We look for the biaxial strain in the (001) plane at which Mg3BN3 (P4/mmm) has a basal-plane lattice thermal conductivity at 300 K of 22 W/(m K), within 1 W/(m K). The runs use PBEsol in VASP. Runs can be carried out at -3, -2, -1 and 0 % and at no other setting.

The search begins at 0 %, where the value is 18 W/(m K). The first run used a setting at one end of the range, and its value was too low. Only settings on one side remain, so the next run uses -2 %. It gives 26 W/(m K). From the last two runs, a straight line puts the target near -1.0 %. Taking the closest setting, -1 %, gives 22 W/(m K). The deviation from the target 22 W/(m K) is within the tolerance. The search ends here.